The aim is to find the biaxial strain in the (11-20) plane at which the volume per atom of WN (WC type) reaches 9.974 Å³, to within 0.009 Å³. Calculations with PBEsol in VASP are used for this. The available settings are limited to -1.5, -1, -0.5 and 0 %.

The first run, at 0 %, gives 10.102 Å³. -0.5 % is chosen next because the value is too high and stretching a crystal usually gives it more volume. It gives 10.039 Å³. By a linear estimate the target lies at about -1.02 %. The nearest setting is -1 %, and it returns 9.976 Å³. The result is close enough to the target, and no further runs are needed.